### Screening crystals of space group P6/mmm for a target mean nearest-neighbour distance

This search covers 15 crystals of space group P6/mmm and targets a mean nearest-neighbour distance of 3.314 Å within 0.050 Å. The mean nearest-neighbour distance is calculated for each candidate in turn, with PET-OMat-S in UPET.

The table below gives the known mean atomic mass of every candidate.

```
candidate  mean atomic mass (u)
FeSi                      41.97
Hf4Zn3                   130.01
BaTl2                    182.03
LaPd3Pt2                 141.39
MgGa6Co6                  61.25
InBi2                    177.59
FeSn                      87.28
WSeO6                     44.85
LaFe3Sn2                  90.64
YMn2Al3                   46.62
FeGe                      64.24
LaIr3SiGe                136.05
LuW6Sn6                  153.10
ZrTi3B8                   26.78
RbLi4La                   42.02
```

In earlier results for crystals of space group P6/mmm, candidates with a higher mean atomic mass were mostly those with a larger mean nearest-neighbour distance. This informs which one we try next.

Starting with LaFe3Sn2, we obtain a mean nearest-neighbour distance of 2.760 Å.

The value is too low, and LuW6Sn6, having a higher mean atomic mass of 153.10 u, is therefore examined. It gives 2.880 Å.

The result is below the target. Next is BaTl2, with a higher mean atomic mass of 182.03 u, giving 3.374 Å.

Fitting a straight line to the last two results gives a mean atomic mass near 178.52 u. Running InBi2, at 177.59 u, yields 3.275 Å.

This crystal fits the search, and no further candidates need to be checked.